Of 13 crystals of space group Pm that contain oxygen, one with a density of 6.4 g/cm³, within 0.1 g/cm³, is sought. Each candidate is calculated in turn with CHGNet 0.3.0 in the chgnet package. Each candidate, with its mean atomic mass, which is already known:

<table>
<tr><th>candidate</th><th>mean atomic mass (u)</th></tr>
<tr><td>TiV2WO8</td><td>38</td></tr>
<tr><td>HfWO5</td><td>63</td></tr>
<tr><td>La3YO6</td><td>60</td></tr>
<tr><td>Be3CdO4</td><td>25</td></tr>
<tr><td>ZrSiGe2O8</td><td>33</td></tr>
<tr><td>LaLu2YO6</td><td>67</td></tr>
<tr><td>La2LuScO6</td><td>59</td></tr>
<tr><td>WSnO5</td><td>55</td></tr>
<tr><td>TaNbV2O10</td><td>38</td></tr>
<tr><td>BaTiO3</td><td>47</td></tr>
<tr><td>ZrWO5</td><td>51</td></tr>
<tr><td>WSiO5</td><td>42</td></tr>
<tr><td>Zn3CdO4</td><td>47</td></tr>
</table>

The choice is guided by earlier results for crystals of space group Pm that contain oxygen, in which those with a higher mean atomic mass mostly also have a higher density. For BaTiO3, the first candidate, the density is 5.7 g/cm³. Too low, so a crystal with a higher mean atomic mass is next: WSnO5, with mean atomic mass 55 u. It gives 6.4 g/cm³. This meets the target of 6.4 g/cm³, so the search ends with this crystal.